Which pressure gives Ag5AsBr2 (R-3m) a density of 7.385 g/cm³, within 0.010 g/cm³? This is determined with PBEsol in the unnamed code. The available settings are limited to 0, 0.5, 1 and 1.5 GPa.

The first run, at 0 GPa, gives 7.230 g/cm³.

The current value is too low. It is known that pressure raises the density. The next setting is therefore 0.5 GPa, giving 7.308 g/cm³.

The last two runs, joined by a straight line, put the target at about 0.99 GPa. The run at 1 GPa, nearest available, gives 7.380 g/cm³.

That is close enough to the target, so the search stops here.